For BaZnSeO (Pm), the biaxial strain in the (001) plane is sought that gives a minimum direct gap of 1.229 eV to within 0.020 eV. Each setting is evaluated with PW91 in SIESTA 5.4.2. The crystal structures were relaxed beforehand with PBE. Calculations are available only at -3, -1.5, 0, +1.5 and +3 %, so the question can be answered only for these settings.

At +1.5 %, the initial calculation yields 1.164 eV. Because the value falls short of the target and one run gives no direction, the next calculation is made at -1.5 %, with the result 0.973 eV. The last two runs, joined by a straight line, point to roughly +2.5 %. Since +3 % is the nearest setting available, it is calculated next and gives 1.230 eV. That value is acceptable, and the search is complete.